Among 13 crystals of space group I-4m2, we look for a band gap of 1.790 eV, within 0.100 eV. The band gap of each candidate is calculated in turn, with PBEsol in CP2K. The following table gives the formation energy for each candidate, as obtained in earlier calculations.

| candidate | formation energy (eV/atom) |
|---|---|
| Al2InAsP2 | -0.40 |
| HfWO4 | -2.64 |
| B8Sb4As3P | 0.26 |
| HfTaNb2C4 | -0.80 |
| MgZn2S3 | -0.99 |
| MgZn2O3 | -1.84 |
| YTaSi2O8 | -3.03 |
| YNbO4 | -3.11 |
| Ga2PbTe4 | -0.05 |
| TaAlO4 | -2.97 |
| ZrSiO4 | -2.90 |
| GeSnO4 | -1.52 |
| TlAuSe2 | 0.04 |

Earlier results for crystals of space group I-4m2 show that those with a higher formation energy mostly have a smaller band gap. We use this to guide the choice. We begin with Al2InAsP2, which gives 1.461 eV. We fell short, so next comes HfTaNb2C4, whose formation energy of -0.80 eV/atom is lower. Its result is 0.000 eV. The result for HfTaNb2C4 moved away from the target, against the rule of thumb. So formation energy is not all that counts, and we carry on with the search. Since we are below the target, we move to a lower formation energy. The candidate is HfWO4 (-2.64 eV/atom), and it gives 0.000 eV. To bring the result up, we pick a crystal with a lower formation energy, namely YNbO4 at -3.11 eV/atom. The calculation gives 1.806 eV. That is within the tolerance, so this crystal is the one we wanted.